At which strain along [100] under uniaxial stress does the transverse strain of TiNbSi2Ge2 (C2) reach −0.13 %, within 0.02 %? This is answered with PBEsol calculations in Quantum ESPRESSO. The available settings are -1, -0.5, +0.5 and +1 %. Runs at other values are not possible.

We start at −0.5 % and obtain 0.08 %.

The value so far is too high. Since a crystal that is stretched in one direction usually shrinks across it, the next setting should lie on the side that corrects this, so the next run uses +0.5 %. It gives −0.08 %.

From the last two results, a straight line meets the target at roughly +0.81 %. The run at +1 %, the closest available, gives −0.16 %.

Settings +0.5 % and +1 % are neighbours, and their results bracket −0.13 %. Neither is close enough. The nearest result comes from +1 % (−0.16 %). Linear interpolation puts the target near +0.81 %.